Among 13 crystals of space group Imm2, one with an effective hole mass of 0.169 mₑ, within 0.040 mₑ, was searched for by calculating candidates one by one with PBEsol in VASP 6.6.1. As a starting point, the following table gives the minimum direct gap of each candidate from earlier calculations.

| candidate | minimum direct gap (eV) |
|---|---|
| LaSc3Se6 | 0.574 |
| Al2GaIn2Sb5 | 0.314 |
| CsRbTl2BrCl5 | 1.329 |
| Al5Sb3As2 | 0.880 |
| AlGa2In2N5 | 0.878 |
| Al3GaInSb5 | 0.569 |
| Si3Ge3N8 | 2.077 |
| Al3GaInP5 | 1.324 |
| MgAl2Ga2CdO8 | 2.792 |
| Zn3SeS2 | 1.707 |
| MgCd2Te3 | 1.195 |
| YScAl2O6 | 3.832 |
| Al3Ga2Sb5 | 0.786 |

Earlier results for crystals of space group Imm2 show that those with a larger minimum direct gap mostly have a larger effective hole mass, and this trend guided the choice of candidates.

The first candidate, CsRbTl2BrCl5, gives an effective hole mass of 0.556 mₑ. Next, Al3Ga2Sb5 was chosen for its smaller minimum direct gap of 0.786 eV, since the previous value was too high. It yields 0.115 mₑ. From the last two results, a straight line meets the target at a minimum direct gap of roughly 0.852 eV. Among those left, AlGa2In2N5 is nearest with 0.878 eV, and its result is 0.269 mₑ. With the results in hand and the search rule applied, the wanted crystal is expected to have a minimum direct gap between 0.786 eV and 0.878 eV. Among the candidates not yet tried, none lies in that range, and the search therefore ends here. The closest value was found for Al3Ga2Sb5, namely 0.115 mₑ.